# Finding the pressure that gives CsVMo2O8 (P-3m1) the wanted maximum atomic spin moment

I looked for the pressure at which CsVMo2O8 (P-3m1) has a maximum atomic spin moment of 1.53 μB, allowing 0.01 μB either way, using PBEsol in VASP 6.6.1. Please keep in mind that the runs are restricted to 0, 2, 4 and 8 GPa.

The first run, at 4 GPa, gave 1.49 μB. This value is too low. As one run does not show which way to go, I tried 2 GPa next, which gave 1.51 μB. A linear estimate based on the last two runs gives about 0.0 GPa, so I took the nearest available setting, 0 GPa. It gave 1.53 μB. With this result the target is met within the tolerance, after three runs.